At which pressure does the lattice parameter a of CsCl (rock salt) reach 6.858 Å, within 0.050 Å? We answer this with r2SCAN calculations in VASP. The choice is limited to 0, 2, 4 and 6 GPa. A run at a setting in between is not possible.

Our first calculation is at 0 GPa. It yields 7.003 Å.

With the value too high, and knowing that pressure usually shortens the lattice parameters, we choose 2 GPa. This run gives 6.762 Å. We end with the pair 0 GPa and 2 GPa. They are neighbours, and their results lie on either side of 6.858 Å. Neither is within the tolerance. The closer one is 2 GPa, at 6.762 Å. Along a straight line between the two results, the target would be reached at about 1.2 GPa.